Using PBEsol in VASP, we searched for the strain along [110] under uniaxial stress at which SiC (zinc blende) has a lattice thermal conductivity at 300 K of 517 W/(m K), within 4 W/(m K). Only -2.4, -1.2, 0, +1.2 and +2.4 % are available as settings for the runs.

The run at -1.2 % gives 497 W/(m K). The value is too low, and one run does not show which way to go. A run at +1.2 % gives 453 W/(m K). A straight line through the last two runs reaches the target at about -2.3 %. The nearest available setting is -2.4 %, which gives 515 W/(m K). The result is close enough to 517 W/(m K), so no further runs were needed.

Each run from the steps above is given in the table below, in the order performed.

| strain (%) | lattice thermal conductivity at 300 K (W/(m K)) |
|---|---|
| -1.2 | 497 |
| 1.2 | 453 |
| -2.4 | 515 |